At what thickness of a film with (0001) faces does the minimum direct gap of SiO2 (P3_221) reach 5.56 eV, within 0.01 eV? We answer this with HSE06@PBE calculations in GPAW. The calculations start from structures that had been relaxed with PBE. Runs are limited to 7.4, 11, 14.7 and 18.4 Å, and no intermediate settings are available.

The initial calculation at 11 Å yields 5.50 eV. As the result is too low and the direction of change is not yet known, a second calculation follows at 18.4 Å. It yields 5.59 eV. The target lies between the results at 11 Å and 18.4 Å, so the next run is at 14.7 Å, between them. It gives 5.56 eV. This agrees with the target of 5.56 eV within the tolerance, and the search ends after three runs.